Adjusting the bulk modulus of WSi2 (I4/mmm) by pressure

Calculations with PBEsol in VASP 6.6.1 are carried out at several settings of pressure in order to determine where the bulk modulus of WSi2 (I4/mmm) reaches 245 GPa, within 2 GPa. Runs can be carried out at 0, 2.5, 5 and 10 GPa only.

An initial calculation at 0 GPa yields 233 GPa.

With the first run placed at the limit of the range and its value below the target, the choice of direction is fixed. The workflow proceeds to 2.5 GPa, for which the result is 244 GPa. As this lies within the tolerance, the search terminates here.